Our target is a maximum zone-centre phonon frequency without LO shift of 381.70 cm⁻¹ for WTeS (single layer), with a tolerance of 0.50 cm⁻¹. The setting we vary is the biaxial strain in its plane, and each run uses PBE in CP2K. The available settings are -1, -0.5, 0, +0.5 and +1 %. Calculations at any other setting cannot be requested.

At 0 %, the first calculation gives 384.38 cm⁻¹. Since the result is too high and a single point says nothing about the direction, we add a run at +0.5 %, which gives 381.84 cm⁻¹. Since this is close enough to 381.70 cm⁻¹, within the tolerance, no further runs are needed. The search took two runs in total.